Finding the pressure that gives HgTe (P6_3/mmc) the volume per atom we want

You wanted to know at which pressure HgTe (P6_3/mmc) has a volume per atom of 33.76 Å³, to within 0.08 Å³. I ran PBEsol in VASP 6.6.1 at several settings to find out. The setup allows runs at 0, 0.5, 1 and 2 GPa, but not at any other setting.

First I tried 2 GPa and got 32.09 Å³. With the current value too low, and given that pressure lowers the volume per atom, the sensible next step was 1 GPa. It produced 32.82 Å³.

From a linear estimate through the last two runs, the target should be at about -0.29 GPa. At 0 GPa, the nearest available setting, the result was 33.76 Å³. Since that falls inside the tolerance, no further runs were needed. In total it took three runs.